### Share of Te replaced by Se as a control on the formation energy of GaTe (single layer)

We ask at which share of Te replaced by Se the formation energy of GaTe (single layer) reaches -0.59 eV/atom, within 0.01 eV/atom, and answer with r2SCAN calculations in GPAW. Runs are available at 0, 33.3, 66.7, 83.3 and 100 % and at no other setting, so the answer must be one of these.

We begin at 33.3 %, which gives -0.51 eV/atom. Too high. With only one run we lack a direction, so we calculate at 83.3 % and find -0.63 eV/atom. A straight line through the last two runs reaches the target at about 67 %. The nearest available setting is 66.7 %, which gives -0.59 eV/atom. We are now within the tolerance, so no further run is needed. The search takes three runs in total.